**Search over strain along [010] under uniaxial stress for a chosen uniaxial stress of SiGe5SnC5 (Pm)**

Target: a uniaxial stress of -1.4 GPa for SiGe5SnC5 (Pm), within 0.3 GPa. Calculations with PBEsol in VASP search over strain along [010] under uniaxial stress. Available settings for runs: -1, -0.5, +0.5 and +1 %, and none in between.

A first calculation at -1 % yields -2.7 GPa. So far the result is too low, and more stretching needs more tensile stress. The search therefore moves to +0.5 %: 1.2 GPa. A linear estimate from the last two runs puts the target near -0.50 %. The closest setting, -0.5 %, yields -1.3 GPa. That meets the target of -1.4 GPa within tolerance. The search stops here, after three runs.